This search asks at which biaxial strain in the (001) plane the volume per atom of Al4PN3 (Pm) reaches 12.66 Å³, within 0.01 Å³. PET-MAD-S 1.6 calculations in UPET 0.3.1 answer it. Runs exist only at the following settings: 0, +0.5, +1 and +1.5 %.

The first run, at 0 %, gives 12.50 Å³.

So far the result is too low. Because stretching a crystal usually gives it more volume, the next run uses +1 % and obtains 12.66 Å³.

That matches the target of 12.66 Å³ within the tolerance, and the search ends after two runs.